Which of the crystals of space group P1 has the band gap I need

This page records a search among 13 crystals of space group P1 for a band gap of 1.642 eV (tolerance 0.100 eV). Calculations were done one by one with HSE06 in the unnamed plane-wave code. I collected the mean nearest-neighbour distance of the candidates from earlier calculations in this table:

\begin{tabular}{lr}
\hline
candidate & mean nearest-neighbour distance (Å) \\
\hline
ZnCu2GeTe2Se2 & 2.47 \\
Zn3Be3Te4Se2 & 2.39 \\
In4Cu4Te3SeS4 & 2.43 \\
GaAg2BSeS3 & 2.15 \\
Ta3VO10 & 1.83 \\
InCuSeS & 2.39 \\
Ga2CuAgTeSe3 & 2.48 \\
Zn2HgS3 & 2.37 \\
ZnCu2GeTeSe3 & 2.44 \\
CdAg2SnTe3S & 2.62 \\
Li2SeC2SN2 & 1.49 \\
Al8AgAu4Pt3 & 2.53 \\
Sr4Ca2Li3Pt3 & 2.84 \\
\hline
\end{tabular}

I chose the next candidate using a trend from earlier results for crystals of space group P1: where the mean nearest-neighbour distance is larger, the band gap is mostly smaller. The first candidate is InCuSeS, and its band gap comes out as 0.413 eV. Below the target, so I went to a smaller mean nearest-neighbour distance. Zn2HgS3 (2.37 Å) gives 1.643 eV. This crystal is the match, and the search is finished after two runs.